# A survey of silicon-doped crystals for a chosen maximum gap near the Fermi level

To find which of 10 silicon-doped crystals reaches a maximum gap near the Fermi level of 2.97 eV within 0.10 eV, the candidates are calculated one after another with VASP at the PBEsol level. As a starting point, the distance to the site's neighbours of every candidate is available from earlier calculations, and these values are given in the following table.

| candidate | crystal structure | defect | mean distance to neighbours (Å) |
|---|---|---|---|
| Al2AsP | P-4m2 | Si-doped, cell of 32 atoms | 2.447 |
| La2O3 | P-3m1 | Si-doped, cell of 30 atoms | 2.937 |
| AlInAsP | R3m | Si-doped, +3% biaxial strain in the (0001) plane, cell of 28 atoms | 2.530 |
| AlIn3As4 | P-43m | Si-doped, cell of 32 atoms | 2.528 |
| GaAlN2 | Pmc2_1 | Si-doped, cell of 32 atoms | 1.786 |
| HfSnO4 | Cmmm | Si-doped, cell of 24 atoms | 1.856 |
| AlGa3P4 | P-4m2 | Si-doped, cell of 32 atoms | 2.388 |
| AlBN2 | P3m1 | Si-doped, −2% biaxial strain in the (0001) plane, cell of 32 atoms | 1.748 |
| Li2BiAsO6 | R3 | Si-doped, cell of 40 atoms | 1.800 |
| Al4SbAs3 | P-43m | Si-doped, cell of 32 atoms | 2.443 |

Earlier results for silicon-doped crystals show that those with a larger distance to the site's neighbours mostly have a smaller maximum gap near the Fermi level, and this trend guided the choice of candidates.

Si-doped Al4SbAs3 is taken as the first candidate and yields 0.49 eV.

Too low a result leads next to Si-doped AlBN2, whose distance to the site's neighbours of 1.748 Å is smaller, and the calculation gives 2.98 eV.

This value matches the target of 2.97 eV within the tolerance, so this crystal is the one sought.